The question here is at which pressure the minimum direct gap of RbK2BiCl6 (Fm-3m) reaches 3.89 eV, within 0.01 eV. Calculations with PBEsol in VASP 6.6.1 are used to answer it. Runs are possible at 0, 1.5, 3 and 4.5 GPa and at no other setting.

At 1.5 GPa, the first calculation gives 3.87 eV.

The value is below the target. With only one run it is not yet clear which direction raises it, so the next run is at 0 GPa, which gives 3.89 eV.

This is within the tolerance, so the search ends here after two runs.